Our question is simple to state: what biaxial strain in the (110) plane brings the mean nearest-neighbour distance of RhO2 (rutile) to 1.9322 Å, to within 0.0030 Å? Calculations with PBE in SIESTA 5.4.2 will tell us. Runs are available at -4.5, -3, -1.5 and 0 % and at no other settings.

To begin, we try 0 %. The result is 1.9682 Å.

A value that is too high can be corrected with some basic physics: stretching a crystal usually moves its atoms apart. So we move to -3 %. This gives 1.9326 Å. That is within the tolerance, and no further runs are needed.